To find, among 11 crystals that contain tellurium, the one with an onset of strong absorption of 2.43 eV, within 0.07 eV, I calculated the candidates one by one using PBEsol in GPAW 26.7.0.

Each candidate's band gap was already available from earlier calculations, and the table below lists them.

```
candidate	structure	band gap (eV)
Al2TeS2	I4_1md	2.55
In2Te3	I4_1md	1.17
Pb3Te2Se	I4/mmm	0.26
AlGa3Te2Se2S2	P1	1.68
Ga2TeS2	I4_1md	2.00
CdCu2SiTe4	I-42m	0.39
AlGaTeS2	Imm2	1.89
CdCu2SiTe4	Ama2	0.22
Bi2TeO6	Cmce	1.31
Al2TeSeS	Cc	2.45
CuTeCN	P6_3mc	1.38
```

For crystals that contain tellurium, earlier results show the band gap and onset of strong absorption mostly rise together: where the band gap is larger, the onset of strong absorption is mostly higher as well. That guided the choice. The search began with CdCu2SiTe4 (Ama2), at 1.10 eV. That is too low, so next I took a crystal with a larger band gap: AlGaTeS2, whose band gap is 1.89 eV. It gave 2.60 eV. On a straight line through the previous two points the target falls at a band gap of about 1.70 eV. Taking the nearest candidate left, AlGa3Te2Se2S2 (1.68 eV), gave 2.45 eV. That makes this crystal the one being looked for, and the search stops here.